## A screen of crystals that contain cadmium by effective electron mass

Which of 13 crystals that contain cadmium has an effective electron mass of 0.234 mₑ, within 0.020 mₑ? The effective electron mass is calculated for one candidate at a time. The calculations use mBJ in VASP 6.6.1. A separate method was used for the structures. They were relaxed with r2SCAN first. Earlier calculations give the band gap of each candidate. The table lists them.

| candidate | band gap (eV) |
|---|---|
| MgCd3O4 (Pm) | 2.056 |
| MgZn4CdO6 (P2/m) | 2.520 |
| Cd4Hg2SeS5 (P3m1) | 1.035 |
| ZnCd2HgS4 (Pc) | 2.005 |
| CdSiAs2 (I-42d) | 1.461 |
| CdZnS2 (P3m1) | 2.617 |
| MgZnCd2O4 (Pm) | 2.207 |
| Mg2CdO3 (R3) | 3.384 |
| CaCd3C4O12 (P-1) | 5.897 |
| Mg4CdS5 (R3m) | 3.639 |
| CdCS3 (R-3c) | 1.586 |
| Zn3CdHg2Se3S3 (Cm) | 1.310 |
| ZnCd3Si2Ge2O12 (P1) | 3.787 |

Among crystals that contain cadmium, a larger band gap mostly goes with a larger effective electron mass. Earlier results show this. We use it to pick the next candidate.

The search begins with MgZnCd2O4. The effective electron mass is 0.346 mₑ.

This lies above the target. A smaller band gap should help. CdSiAs2 is taken next, with a band gap of 1.461 eV. The result is 0.106 mₑ.

Use a straight line through the two latest results. It suggests a band gap of about 1.859 eV. The nearest candidate left is ZnCd2HgS4, at 2.005 eV. It gives 0.234 mₑ.

That is close enough to 0.234 mₑ. So this crystal is the answer. It took three runs.